### Selecting from crystals that contain tellurium by maximum atomic spin moment

We searched 9 crystals that contain tellurium for a maximum atomic spin moment of 1.757 μB within 0.100 μB, calculating one candidate at a time with LDA in SIESTA.

Earlier calculations give the volume per atom of each candidate:

```
candidate,structure,volume per atom (Å³)
VPtTe4,P2/m,24.841
Cr2SiGeTe6,R3,26.303
TiReTe2S2,P-6m2,19.864
MnPdTe2Se2,P2/m,21.678
VMoTe2Se2,P-6m2,21.665
VTe2,P6_3/mmc,23.897
NbCrTe4,P2/m,24.831
MnZnCdTe3,Imm2,30.207
ZnFeTe2,R3m,25.697
```

The choice is guided by earlier results for crystals that contain tellurium: where the volume per atom is larger, the maximum atomic spin moment is mostly larger.

The first candidate is Cr2SiGeTe6, with a maximum atomic spin moment of 3.239 μB. Since the value is too high, we pick VTe2 with its smaller volume per atom (23.897 Å³) and obtain 0.641 μB. A straight line through the last two results puts the target at a volume per atom of about 24.931 Å³. Closest among those left is VPtTe4 (24.841 Å³), which gives 1.734 μB. This lies close enough to the target of 1.757 μB, which makes this crystal the answer.